Tuning the density of CrRh3 (Cu3Au type) by biaxial strain in the (001) plane

At which biaxial strain in the (001) plane does the density of CrRh3 (Cu3Au type) come to 11.523 g/cm³? The answer is found by calculations with PBEsol in GPAW. A deviation of up to 0.030 g/cm³ is accepted. Calculations are restricted to the settings -2, -1, 0, +1 and +2 %.

A first calculation is made at 0 %. It returns 11.373 g/cm³.

The current value is too low. It is known that stretching a crystal usually lowers its density. The search therefore moves to -1 %, which gives 11.505 g/cm³.

The result matches the target of 11.523 g/cm³ within the tolerance. No further runs are needed.